Selection of a crystal from films with (11-20) faces that contain oxygen by its surface energy

This search covers 12 films with (11-20) faces that contain oxygen. It looks for a surface energy of 0.467 J/m², within 0.040 J/m². Each run is a PET-MAD-S 1.6 calculation in UPET 0.3.1 for a single candidate.

The following table gives the mean nearest-neighbour distance of the candidates. These values come from earlier calculations.

| candidate | crystal structure | film | mean nearest-neighbour distance (Å) |
|---|---|---|---|
| LiVO2(11-20) | R-3m | 8.3 Å | 1.93 |
| AlAgO2(11-20) | R-3m | 4.4 Å | 1.87 |
| InGaZnO4(11-20) | R3m | 5.0 Å | 1.93 |
| Al3GaO6(11-20) | R-3 | 4.9 Å | 1.78 |
| LiNiIO6(11-20) | P312 | 5.0 Å | 1.82 |
| LaCuSO(11-20) | P-6m2 | 6.0 Å | 2.15 |
| CoPtSeO(11-20) | R3m | 9.2 Å | 2.01 |
| LaYO3(11-20) | P3m1 | 7.6 Å | 2.22 |
| InCuO2(11-20) | R3m | 7.0 Å | 1.95 |
| CoPtO2(11-20) | R-3m | 7.1 Å | 1.89 |
| AlGaO3(11-20) | R-3 | 4.9 Å | 1.83 |
| CdAs2O6(11-20) | P-31m | 7.3 Å | 1.82 |

Among films with (11-20) faces that contain oxygen, a larger mean nearest-neighbour distance mostly goes with a lower surface energy. Earlier results show this. The search uses it as a guide.

InCuO2(11-20) is calculated first. It gives 0.815 J/m². The last result is too high. A crystal with a larger mean nearest-neighbour distance is next. This is CoPtSeO(11-20), with a mean nearest-neighbour distance of 2.01 Å. It gives 0.941 J/m². The step to CoPtSeO(11-20) went the wrong way. The mean nearest-neighbour distance is therefore not the only factor. Since the value is too high, LaCuSO(11-20) follows. Its mean nearest-neighbour distance of 2.15 Å is larger. The calculation gives 0.454 J/m². The tolerance is met. This crystal is the result of the search.